## HfTiN (Cmmm): mean nearest-neighbour distance against thickness of a film with (100) faces

Aim: find the thickness of a film with (100) faces at which HfTiN (Cmmm) has a mean nearest-neighbour distance of 2.1209 Å, within 0.0020 Å. Method: MACE-MPA-0, run in MACE. Runs are possible only at 3.5, 7, 10.4 and 13.9 Å.

A first run is made at 3.5 Å. It gives 2.0856 Å.

The first run used the setting at one end of the range, and its value was too low. Only settings on one side remain, so 10.4 Å is next. It gives 2.1118 Å.

The last step went the right way but not far enough. Next is 13.9 Å, which gives 2.1198 Å.

The result is within the tolerance. The search is complete after three runs.